Adjusting pressure to reach a chosen maximum zone-centre phonon frequency without LO shift in Al2Pt (antifluorite)

Task: find the pressure at which the maximum zone-centre phonon frequency without LO shift of Al2Pt (antifluorite) reached 309.9 cm⁻¹, within 0.9 cm⁻¹. Calculations were run with PBEsol in the unnamed code. We could run the calculations at 0, 1.5, 3 and 4.5 GPa, and at no other settings.

Started at 0 GPa. Result: 297.7 cm⁻¹. The result of the first run, made at an end of the range of settings, was too low. That left only the settings on one side. 1.5 GPa was tried next and gave 303.7 cm⁻¹. From a straight line through the last two points, the target lay at about 3.0 GPa. At 3 GPa, the nearest available setting, the result was 309.4 cm⁻¹. The search ended here, since the result was inside the tolerance. Total: three runs.